This section determines the strain along [001] under uniaxial stress at which the volume per atom of SiGe3O8 (C2/m) equals 8.904 Å³ to within 0.005 Å³, using r2SCAN calculations in VASP. Only the settings -1, 0, +1 and +2 % are accessible to the calculations.

The initial run is made at 0 % and yields 8.941 Å³.

The current value is too high. It is known that stretching a crystal usually gives it more volume. The search therefore moves to -1 %, which yields 8.907 Å³.

Since this is within the tolerance, the search terminates here, having required two runs.